Here the target is a minimum direct gap of 0.365 eV for Te (P3_121), within 0.006 eV, and the quantity we vary is the shear strain between [0001] and [1-100]. Calculations are done with LDA in FLEUR MaX-R8.1. Keep in mind that the geometries come from an HSE06 relaxation carried out beforehand. Keep in mind that calculations are available only at 0, +1.5, +3 and +4.5 %, so the answer has to be one of these settings.

Starting at 0 %, we find 0.478 eV.

Result of the first run, at an extreme setting: too high. Settings on one side are therefore excluded, and +1.5 % is run next. It gives 0.443 eV.

From the last two runs, a linear estimate gives roughly +4.8 %. The closest available choice is +4.5 %, where we find 0.365 eV.

The result lies within the tolerance, and we are done.

For reference, here are all the runs in the order they were carried out.

\begin{tabular}{lr}
\hline
strain (\%) & minimum direct gap (eV) \\
\hline
0 & 0.478 \\
1.5 & 0.443 \\
4.5 & 0.365 \\
\hline
\end{tabular}